Calculations with PBE in VASP 6.6.1 were performed for one candidate at a time, to identify which of 13 crystals that contain silicon has a volume per atom of 15.79 Å³ within 0.50 Å³.

Known values of the mean atomic mass for the candidates are as follows.

```
candidate          mean atomic mass (u)
Si4C (P1)                         24.87
GaSi3S2 (P-3m1)                   36.35
MgSi4N (P6/mmm)                   25.11
Si6As (P6mm)                      34.78
SiGe3Sn2 (P6/mmm)                 80.57
Si3S (I4/mmm)                     29.08
Si2F3 (Pm-3m)                     22.63
Si3Sb (I4/mmm)                    51.50
TiMoSi4 (Cmmm)                    42.69
Si6Sn (F-43m)                     41.03
NbSiN3 (P6_3/mmc)                 32.60
Nd3Si2I (Imm2)                   102.63
Zr2Si3 (P-4m2)                    53.34
```

For crystals that contain silicon, earlier results indicate that the volume per atom tends to be larger when the mean atomic mass is higher. This was used to select the next candidate. Starting with Zr2Si3, the volume per atom comes out as 18.33 Å³. The value lies above the target. Si6Sn, whose mean atomic mass is lower at 41.03 u, was calculated next and gives 22.22 Å³. Si6Sn moved the result away from the target. The mean atomic mass thus does not fully govern the outcome, and the search was continued. To lower the result, a candidate with a lower mean atomic mass was selected: Si2F3, with 22.63 u. It gives 15.26 Å³. Connecting the last two results by a straight line gives a mean atomic mass of about 24.03 u for the target. The next candidate, Si4C (24.87 u), gives 16.10 Å³. This crystal is the one sought, and the search ends after four runs.